At which thickness of a film with (110) faces does the minimum direct gap of InCuSe2 (I-42d) reach 0.96 eV, within 0.02 eV? I answer this with PBE+D3(BJ) calculations in GPAW 26.7.0. The crystal structures were relaxed beforehand with PBEsol. Available settings: 6.1, 8.2, 10.2 and 12.2 Å. Calculations at other settings are not possible.

Run one, at 12.2 Å: 0.48 eV. My first run used the setting at one end of the range, and its result came out too low. That leaves only settings on one side, so I ran 10.2 Å next, which gives 0.57 eV.

Right direction, but too short a step. I continue to 8.2 Å and get 0.68 eV. That moved toward the target without reaching it. The next run is further on, at 6.1 Å, and gives 0.97 eV. This meets the target within the tolerance, which ends the search after four runs.